The biaxial strain in the (0001) plane is sought at which NaNbO3 (R-3) has a volume per atom of 13.211 Å³ within 0.040 Å³. Each run is a PBEsol calculation in CP2K. Runs can be performed at -2, -1, 0, +1 and +2 % and at no other setting.

First run: 0 %, with 13.050 Å³.

The value so far is too low. Since stretching a crystal usually gives it more volume, the next setting is +1 %, which gives 13.236 Å³.

The result is within the tolerance, so the search stops here, after two runs.